# A survey of crystals of space group Im-3m in pursuit of a target formation energy

Calculations with PBE+U in VASP are used to identify which of 11 crystals of space group Im-3m reaches a formation energy of -2.528 eV/atom, within 0.100 eV/atom. The candidates are treated one at a time.

The table below lists the candidates together with their volume per atom, as obtained in earlier calculations.

\begin{tabular}{lr}
\hline
candidate & volume per atom (Å³) \\
\hline
K4CoNi3F12 & 13.57 \\
Gd3Al2Au6 & 22.09 \\
Rb4MgMn3F12 & 15.50 \\
Eu4Ir7As6 & 18.56 \\
Na16Eu6C & 37.83 \\
Eu3Ni6Au2 & 17.76 \\
Gd3Ga2Pt6 & 19.97 \\
Gd3Al2Ni6 & 16.41 \\
Ba4Mn3WO12 & 13.35 \\
Mn3IrF12 & 16.00 \\
Gd4Os7Ge6 & 17.62 \\
\hline
\end{tabular}

For crystals of space group Im-3m, earlier work suggests a general tendency: where the volume per atom is larger, the formation energy is mostly higher as well. The search makes use of this.

The first candidate is Gd3Al2Ni6, whose formation energy comes out as -0.507 eV/atom.

The last result lies above the target, which points to a crystal with a smaller volume per atom. K4CoNi3F12, at 13.57 Å³, produces -2.673 eV/atom.

The last result lies below the target, which points to a crystal with a larger volume per atom. Rb4MgMn3F12, at 15.50 Å³, produces -3.154 eV/atom.

Despite its volume per atom, Rb4MgMn3F12 leaves the value further from the target than before. The guide is imperfect, and the search goes on from here. Since the value is too low, the next candidate should have a larger volume per atom. Mn3IrF12, with 16.00 Å³, gives -2.501 eV/atom.

The result identifies this crystal as the one sought, which concludes the search.